The aim is to find, among 16 crystals of three elements, one whose density is 12.6 g/cm³ to within 0.5 g/cm³. Each candidate is calculated in turn with WC, using GPAW.

The table below lists the mean atomic mass of each candidate, which is already known.

| candidate | mean atomic mass (u) |
|---|---|
| NaZnN (half-Heusler) | 34.1 |
| BaBeTe2 (R-3m) | 100.4 |
| Ga2AsP (R3m) | 61.3 |
| CaIn2As2 (P6_3/mmc) | 83.9 |
| HfSn3O8 (P-4m2) | 55.2 |
| BaTiSe3 (Amm2) | 84.4 |
| RbNbO3 (cubic perovskite) | 45.3 |
| Ga3As2P (I-4m2) | 65.0 |
| CsAlS2 (Fd-3m) | 56.0 |
| ZrSi5C6 (P31m) | 25.3 |
| HfInAu (half-Heusler) | 163.4 |
| LiCoO2 (R-3m) | 24.5 |
| GaPt2W (Heusler) | 160.9 |
| TiTaW2 (Pmmm) | 149.1 |
| Si2GeSn (P-4m2) | 61.9 |
| ScAlAs2 (P4/mmm) | 55.4 |

Past results for crystals of three elements point the way: a higher mean atomic mass has mostly come with a higher density, and the choice follows from that.

1. To start, we calculate NaZnN and get 4.6 g/cm³.
2. Too low a value calls for a higher mean atomic mass. The candidate BaBeTe2, with 100.4 u, is calculated next and gives 5.7 g/cm³.
3. That is too low, so a crystal with a higher mean atomic mass is next: HfInAu, whose mean atomic mass is 163.4 u. It gives 12.4 g/cm³.

The calculation for HfInAu gives 12.4 g/cm³ and meets the target. The search took three runs.